Which strain along [001] under uniaxial stress gives Nb3Sb (Pm-3n) the wanted volume per atom

At which strain along [001] under uniaxial stress does the volume per atom of Nb3Sb (Pm-3n) reach 18.476 Å³, within 0.020 Å³? r2SCAN calculations in VASP answer this. Only the settings -2, -1, 0, +1 and +2 % can be computed.

A first calculation at -2 % returns 18.182 Å³. The value so far is too low. Since stretching a crystal usually gives it more volume, the next run uses -1 %, which gives 18.279 Å³.

Drawing a straight line through the last two points puts the target near +1.0 %. At +1 %, the nearest available setting, the value is 18.476 Å³. The result lies close enough to 18.476 Å³, within the tolerance, and the search is complete.